### Silver-doped crystals: screening by substitution energy

This section searches 15 silver-doped crystals for one whose substitution energy is 2.583 eV, within 0.100 eV. Each candidate is calculated separately with PBE in VASP. Values of distance to the site's neighbours from earlier calculations are available for all candidates and are given below.

| candidate | crystal structure | defect | mean distance to neighbours (Å) |
|---|---|---|---|
| MgCdSn2O6 | R3 | Ag-doped, cell of 40 atoms | 2.3132 |
| PdPtSi | half-Heusler | Ag-doped, cell of 24 atoms | 2.5476 |
| Co | fcc | Ag-doped, cell of 27 atoms | 2.5781 |
| CdSiN2 | R3m | Ag-doped, cell of 28 atoms | 2.2352 |
| PdIr2 | I4/mmm | Ag-doped, cell of 27 atoms | 2.7706 |
| Li3Au | Fm-3m | Ag-doped, cell of 32 atoms | 2.7690 |
| Mg2Zn3O5 | R-3m | Ag-doped, cell of 40 atoms | 2.2929 |
| LiBC | P6_3/mmc | Ag-doped, cell of 54 atoms | 2.4763 |
| ZnGeN2 | R3m | Ag-doped, cell of 28 atoms | 2.1906 |
| AlMo3 | Pm-3n | Ag-doped, cell of 32 atoms | 2.8120 |
| Au | fcc | Ag-doped, cell of 27 atoms | 2.9309 |
| ZnAl4Cu | I422 | Ag-doped, cell of 24 atoms | 2.7089 |
| Pd | fcc | Ag-doped, cell of 27 atoms | 2.7973 |
| Cu | fcc | Ag-doped, cell of 27 atoms | 2.6271 |
| Al | fcc | Ag-doped, cell of 36 atoms | 2.8721 |

For silver-doped crystals, a larger distance to the site's neighbours has in earlier results usually been accompanied by a lower substitution energy. The next candidate was selected accordingly. The first calculation, for Ag-doped MgCdSn2O6, yields a substitution energy of 6.329 eV. Since the result is too high, Ag-doped AlMo3 is chosen next for its larger distance to the site's neighbours of 2.8120 Å. Its calculated value is 2.516 eV. Its value lies within the tolerance, and it is thus the crystal sought.